For MoN (P6_3/mmc), we search for the share of Mo replaced by W that gives a lattice parameter c of 11.4889 Å within 0.0060 Å, using PBEsol in the unnamed plane-wave code. A run is possible at 0, 12.5, 62.5, 87.5 and 100 %, and at no setting in between or beyond.

Starting at 62.5 %, the calculation gives 11.4183 Å.

Too low, but one run leaves the direction unknown. We therefore run at 87.5 %, which yields 11.4710 Å.

The last two runs, joined by a straight line, point to about 96 %. The closest available setting, 100 %, gives 11.4870 Å.

That matches the target of 11.4889 Å within the tolerance, and the search ends after three runs.